Searching films that contain tin for a target surface energy

Among 12 films that contain tin, the aim is to find a crystal with a surface energy of 0.931 J/m², within 0.040 J/m². The calculations use MACE-MPA-0 in MACE and treat one candidate at a time.

Earlier calculations give the following mean nearest-neighbour distance for each of the candidates.

| candidate | crystal structure | film | mean nearest-neighbour distance (Å) |
|---|---|---|---|
| K2SnTe3(001) | Cmce | 13.3 Å | 3.0456 |
| GeSn2C(11-20) | R3m | 5.8 Å | 2.1950 |
| Sn4PbSe5(100) | I4/mmm | 4.3 Å | 2.7980 |
| CdSnO3(001) | Pnma | 11.0 Å | 2.1165 |
| Ca2SnO4(100) | Pbam | 11.5 Å | 2.1551 |
| ZnSnN2(11-20) | P-6m2 | 3.6 Å | 2.0872 |
| Si3GeSn2C4(11-20) | R3m | 3.4 Å | 1.9317 |
| ZnSnO3(001) | C2/m | 5.9 Å | 1.9641 |
| ZnSnSb2(11-20) | R3m | 8.9 Å | 2.7174 |
| Y2GaSn2As(010) | Amm2 | 8.8 Å | 2.9702 |
| CdSnSb2(11-20) | R3m | 9.4 Å | 2.8284 |
| MgSnO3(0001) | R-3 | 4.8 Å | 1.9564 |

Since earlier results for films that contain tin show that those with a larger mean nearest-neighbour distance mostly have a lower surface energy, the mean nearest-neighbour distance of each candidate offered a guide to where its surface energy would lie.

1. The first candidate is CdSnSb2(11-20), and its surface energy comes out as 0.296 J/m².
2. The result lies below the target. The next candidate therefore has a smaller mean nearest-neighbour distance: GeSn2C(11-20), at 2.1950 Å, which gives 0.323 J/m².
3. With the value too low, a candidate with a smaller mean nearest-neighbour distance follows. Si3GeSn2C4(11-20), whose mean nearest-neighbour distance is 1.9317 Å, gives 0.918 J/m².

This is the crystal sought, since its result meets the target of 0.931 J/m².